To find, among 11 crystals of space group I4/mmm, the one with a mean nearest-neighbour distance of 2.2691 Å, within 0.0200 Å, I calculated the candidates one by one using r2SCAN+rVV10 in the unnamed plane-wave code.

The table below lists the mean atomic mass of each candidate, which was already known.

| candidate | mean atomic mass (u) |
|---|---|
| Ba3Zr2O7 | 58.87 |
| Zr2Pb3O7 | 76.34 |
| Li2Nb2PbO7 | 43.24 |
| Ca4TaNbAl2O12 | 34.01 |
| Co2Ni3Si10 | 38.32 |
| TiAl2Co | 40.19 |
| Pd3Sn | 109.49 |
| Sc2GaC2 | 36.73 |
| V3Ni2 | 54.04 |
| Co2Pd3Si10 | 47.87 |
| Co2Pt3Si10 | 65.60 |

The choice was guided by earlier results for crystals of space group I4/mmm, where those with a higher mean atomic mass mostly also have a larger mean nearest-neighbour distance.

1. My first choice was Ca4TaNbAl2O12, and its mean nearest-neighbour distance turned out to be 2.0300 Å.
2. This was too low, which called for a higher mean atomic mass. I chose Ba3Zr2O7 at 58.87 u, and the result was 2.2566 Å.

This is therefore the crystal the search was meant to find, reached after two runs.